The question addressed was at which pressure the minimum direct gap of ZrGeO3 (I4/m) attains 1.706 eV, within 0.010 eV. It was answered by LDA calculations performed with SIESTA. All structures had been relaxed previously, using rev-vdW-DF2. For this search, computations are limited to the settings 0, 0.5, 1 and 1.5 GPa.

The first run, at 0 GPa, gave 1.823 eV. A value above the target was obtained in the first run, which used a setting at one end of the range. The search is therefore continued on the one remaining side, with 1 GPa. The result is 1.683 eV. With the target lying between the results for 0 GPa and 1 GPa, the next calculation was performed at 0.5 GPa, which gave 1.746 eV. The target of 1.706 eV is bracketed by the results for 0.5 GPa and 1 GPa, two neighbouring settings, yet it is not met within the tolerance by either. Of the two, 1 GPa comes closest, with 1.683 eV. If a straight line is drawn between the results, the target is reached at about 0.82 GPa.